The aim is to find the biaxial strain in the (001) plane at which IrGe (Pnma) has a volume per atom of 15.54 Å³, to within 0.01 Å³. Calculations were performed with TPSS using VASP. Calculations are available only at the following settings: -1, -0.5, 0, +0.5 and +1 %.

Starting at 0 %, the value obtained is 15.66 Å³.
As stretching a crystal usually gives it more volume, and the value obtained so far was too high, the search continued with -0.5 %. The result was 15.60 Å³.
A linear estimate from the last two results places the target near -1.00 %. The closest setting, -1 %, gives 15.54 Å³.
This is within the tolerance, and the search ends here.